Target: a transverse strain of 0.197 % for ZrHf2Ti2N5 (R-3m), within 0.050 %. Setting: strain along [0001] under uniaxial stress. Method: MACE-MPA-0 in MACE 0.3.16. Runs can be done only at -1.5, -0.75, +0.75 and +1.5 %, and at no other settings.

At +0.75 %, the first result is -0.228 %. The current value is too low. It is known that a crystal that is stretched in one direction usually shrinks across it, so -1.5 % is the sensible next setting. It gives 0.459 %. By a linear estimate from the last two points, the target sits at about -0.64 %. The run at -0.75 %, the closest available, gives 0.227 %. That falls within tolerance, which finishes the search in three runs.